Finding the biaxial strain in the (001) plane that gives YCu4Au (F-43m) a set volume per atom

SevenNet-l3i5 calculations in SevenNet 0.13.0 are used to find the biaxial strain in the (001) plane at which YCu4Au (F-43m) has a volume per atom of 15.300 Å³, to within 0.030 Å³. Runs are limited to 0, +1.5, +3 and +4.5 %.

Starting at 0 %, the result is 15.116 Å³. The value so far is too low. Since stretching a crystal usually gives it more volume, the next setting is +3 %, which gives 15.474 Å³.

On a straight line through the last two runs, the target falls at about +1.5 %. The run at +1.5 %, closest to that, gives 15.294 Å³. This meets the target within the tolerance, and no further runs are needed.

The runs described so far, in the order they were made:

| strain (%) | volume per atom (Å³) |
|---|---|
| 0 | 15.116 |
| 3 | 15.474 |
| 1.5 | 15.294 |